The task is to find which of 9 crystals of space group R-3m has a maximum zone-centre phonon frequency without LO shift of 274.8 cm⁻¹, to within 20.0 cm⁻¹. Calculations with PBEsol in SIESTA give the maximum zone-centre phonon frequency without LO shift of one candidate at a time.

We already know the mean atomic mass of every candidate and list it below.

```json
[
  {"candidate": "In", "mean atomic mass (u)": 114.82},
  {"candidate": "ZnAg3", "mean atomic mass (u)": 97.25},
  {"candidate": "ZnPbS2", "mean atomic mass (u)": 84.17},
  {"candidate": "MgGeN2", "mean atomic mass (u)": 31.24},
  {"candidate": "Ag", "mean atomic mass (u)": 107.87},
  {"candidate": "BaSrO2", "mean atomic mass (u)": 64.24},
  {"candidate": "CuRhO2", "mean atomic mass (u)": 49.61},
  {"candidate": "NbPt", "mean atomic mass (u)": 143.99},
  {"candidate": "CsCrS2", "mean atomic mass (u)": 62.26}
]
```

Earlier results for crystals of space group R-3m show that those with a higher mean atomic mass mostly have a lower maximum zone-centre phonon frequency without LO shift, and this guides the choice of the next candidate.

First in line is NbPt, with a calculated maximum zone-centre phonon frequency without LO shift of 180.3 cm⁻¹. To raise the result, the next candidate is In, whose mean atomic mass of 114.82 u is lower. It gives 94.8 cm⁻¹. Contrary to the rule of thumb, In takes the result further from the target. The mean atomic mass evidently does not decide everything, and we continue. To raise the result, the next candidate is ZnPbS2, whose mean atomic mass of 84.17 u is lower. It gives 278.1 cm⁻¹. This crystal is the one the search looks for, so the search ends.